For ZnS (zinc blende), we seek the share of Zn replaced by Cd that brings the band gap to 1.350 eV, allowing a deviation of 0.050 eV. The values come from GPAW calculations with PBE. Calculations are available at 0, 25, 50, 75 and 100 % and at no other settings.

The first run, at 75 %, gives 1.209 eV. With only one value, and that one below the target, the direction of the next step is not yet known. A run at 100 % is therefore added, giving 1.036 eV. The linear estimate from the last two runs is about 55 %, and the nearest available setting, 50 %, yields 1.367 eV. This lies within the tolerance of the target, and the search ends after three runs.